Our goal is a density of 11.1 g/cm³, within 0.3 g/cm³, among 11 crystals that contain palladium. We compute the density of one candidate after another with PET-MAD-S 1.6 in UPET 0.3.1. Below we list the mean atomic mass of the candidates, known beforehand.

| candidate | structure | mean atomic mass (u) |
|---|---|---|
| Al2CuPd | P-3m1 | 56.0 |
| K4PdPt | R-3m | 76.3 |
| NiPdGe2 | Pmc2_1 | 77.6 |
| Pd5SnPb | R3m | 122.6 |
| AgAu4Pd | P-6m2 | 167.0 |
| Pd3Pb2S2 | R-3m | 114.0 |
| Rb2AgPdF6 | Fm-3m | 49.9 |
| LaAl3Pd | I4mm | 65.3 |
| K2AgPdF6 | Fm-3m | 40.6 |
| CaPdBr6 | R-3 | 78.2 |
| Cu3Au2PdSn6 | R3 | 116.9 |

Earlier results on crystals that contain palladium point to a trend: where the mean atomic mass is higher, the density is mostly higher. This trend guides the choice.

Our first choice, AgAu4Pd, yields 15.8 g/cm³. We need a lower value, so we choose Cu3Au2PdSn6, with a lower mean atomic mass of 116.9 u. Its result is 9.5 g/cm³. A linear estimate from the last two results points to a mean atomic mass of about 129.6 u. We take Pd5SnPb, at 122.6 u the closest remaining candidate, and obtain 11.3 g/cm³. That value matches the target, 11.1 g/cm³, and the search ends after three runs.